Which of 12 crystals of space group Cmcm has a volume per atom of 12.02 Å³, within 0.40 Å³? The volume per atom is calculated for one candidate at a time with PBE in VASP.

The candidates and their known mean atomic masses are listed here.

\begin{tabular}{lr}
\hline
candidate & mean atomic mass (u) \\
\hline
Sn2PbSeS2 & 98 \\
Er3Mn2Ge3 & 104 \\
Mn3FeC3 & 37 \\
Ho2Mn3Si & 87 \\
TaNbO5 & 51 \\
VAsO4 & 32 \\
Dy3Co2Si3 & 86 \\
Tm3FeB5C2 & 58 \\
Sm2Mn4Al5Pt3 & 89 \\
Mg2InN & 44 \\
HoNi2GeC & 73 \\
Zr2HfCN2 & 67 \\
\hline
\end{tabular}

The choice is guided by earlier results for crystals of space group Cmcm, in which a higher mean atomic mass is mostly accompanied by a larger volume per atom. Starting with Mn3FeC3, one obtains 8.42 Å³. The value lies below the target, so Tm3FeB5C2, whose mean atomic mass of 58 u is higher, is calculated next, giving 10.98 Å³. Drawing a straight line through the two latest results gives a mean atomic mass of roughly 67 u. Zr2HfCN2, with 67 u, is nearest among those remaining and returns 12.29 Å³. As the value meets the target of 12.02 Å³ within the tolerance, the search ends with this crystal.